Finding the biaxial strain in the (001) plane that gives GaIn3As2P2 (Cm) a chosen density

The task is to find the biaxial strain in the (001) plane at which GaIn3As2P2 (Cm) has a density of 5.04 g/cm³. A result within 0.01 g/cm³ counts. We use PBEsol in VASP 6.6.1. Our choice is limited to 0, +1.5, +3 and +4.5 %. Any other setting is outside what we can compute.

Run one, at 0 %, gives 5.12 g/cm³.

So far the value is too high. Since stretching a crystal usually lowers its density, the search moves to +3 %. That run gives 4.96 g/cm³.

From a straight line through the last two results, we expect the target near +1.5 %. The nearest setting on offer is +1.5 %. There we get 5.04 g/cm³.

This is close enough to the target of 5.04 g/cm³. We stop here.